Sought is the pressure at which GaInAsP (Pmm2) has a mean nearest-neighbour distance of 2.4603 Å (within 0.0010 Å). Calculations with PET-OMat-S in UPET 0.3.1 are used for this. The runs are restricted to 0, 0.5, 1 and 2 GPa.

At 1 GPa, a value of 2.4732 Å is found in the first run.

It is known that pressure usually brings the atoms closer together. With the current value too high, the search was therefore moved to 2 GPa, which gave 2.4601 Å.

This result is accepted, as it falls within the tolerance of the target. The search required two runs.

By interpolation between runs, the exact value of 2.4603 Å corresponds to about 1.985 GPa.